### Screening crystals of space group Cm that contain germanium by minimum direct gap

This section looks for a minimum direct gap of 1.164 eV among 11 crystals of space group Cm that contain germanium, with a tolerance of 0.100 eV. Calculations use HSE06@PBE in GPAW 26.7.0 and are done one by one. Relaxation of the structures was done earlier with PBEsol, not with the method used here. The candidates and their known mean atomic mass are listed here.

| candidate | mean atomic mass (u) |
|---|---|
| Ge3PbTe4 | 116.9 |
| Si3GeC4 | 25.6 |
| Rb2Ge2I3Br3 | 93.7 |
| Ge3PbS4 | 69.2 |
| HfIn2GeO7 | 53.9 |
| Tl2Ge2I3Br3 | 117.4 |
| Si3Ge5 | 55.9 |
| Si7Ge | 33.7 |
| Ge3SnTe4 | 105.9 |
| Ge4Sn2Te3Se3 | 95.6 |
| Ge3PbSe4 | 92.6 |

The choice is guided by earlier results for crystals of space group Cm that contain germanium. In these, the minimum direct gap is mostly smaller where the mean atomic mass is higher.

Ge3PbTe4 is calculated first. The minimum direct gap is 0.928 eV. Too low. Next is Ge3SnTe4, whose mean atomic mass is lower at 105.9 u. The result is 0.383 eV. Ge3SnTe4 did not follow the expected trend. Its result moved away from the target, so the mean atomic mass does not explain everything. The search continues. To bring the value up, a crystal with a lower mean atomic mass is chosen. This is Ge3PbSe4 (92.6 u), which gives 0.539 eV. From a straight line through the last two points, the target lies near a mean atomic mass of 39.3 u. We take Si7Ge, at 33.7 u, and get 1.231 eV. That is within the tolerance, so this crystal is the one sought. The search took four runs.